Target: a band gap of 2.251 eV for Zn2Al3GaO8 (Cm), within 0.004 eV, to be reached by adjusting the biaxial strain in the (100) plane. Runs use PBEsol in VASP. The settings open to us are limited to 0, +0.8, +1.6 and +2.4 %.

The first run, at 0 %, gives 2.281 eV. First run at an end of the range: too high. Remaining settings all lie on one side, and +1.6 % is next, with 2.225 eV. By a straight line through the last two points, the target lies at about +0.86 %. The run at +0.8 %, the closest setting available, gives 2.252 eV. This is within the tolerance, so the search ends.